The task is to find the biaxial strain in its plane at which HfSn2Te3SeS2 (single layer) has a mean nearest-neighbour distance of 2.6780 Å, to within 0.0007 Å. The calculations use PBE in the unnamed plane-wave code. Our choice is restricted to -1, -0.5, 0, +0.5 and +1 %, because these are the only settings at which a run can be done.

At +0.5 %, the starting point, the result is 2.6866 Å. So far the result is too high. We know that stretching a crystal usually moves its atoms apart, and this tells us which side to move to. The next setting is -0.5 %, and it gives 2.6799 Å. A straight line through the last two runs reaches the target at about -0.78 %. The nearest setting available is -1 %, and it gives 2.6764 Å. Between -1 % and -0.5 % there is no further setting to try, and neither of them comes within the tolerance of the target, even though 2.6780 Å lies between their results. The closer one is -1 %, giving 2.6764 Å. Drawing a straight line between the two results, the target is reached at about -0.77 %.